The question is at which biaxial strain in the (001) plane the in-plane stress of Li2CuS2 (P-4m2) reaches 0.9 GPa, to within 0.2 GPa. Calculations with VASP at the PBE level are used to answer it. Calculations are, however, available only at -3, -1.5, +1.5 and +3 %, so the answer must be drawn from these settings alone.

A first calculation at −1.5 % produces −1.1 GPa. +1.5 % is the setting taken next. The reasoning is straightforward: the value is at present too low, and more stretching needs more tensile stress. At +1.5 % the calculation gives 0.9 GPa. The result lies within the tolerance, so no further runs are needed.